The target is a lattice parameter a of 4.8549 Å for B (R-3m), with a tolerance of 0.0040 Å. We vary the pressure and calculate each setting with PBEsol in GPAW 26.7.0. We can run the calculation at 0, 2.5, 5, 7.5 and 10 GPa, and at no other setting.

A first run at 0 GPa yields 4.8727 Å. The result so far is too high, and pressure usually shortens the lattice parameters. On that basis the search continues with 2.5 GPa, which returns 4.8539 Å. That is within tolerance: 2.5 GPa gives 4.8539 Å, against a target of 4.8549 Å.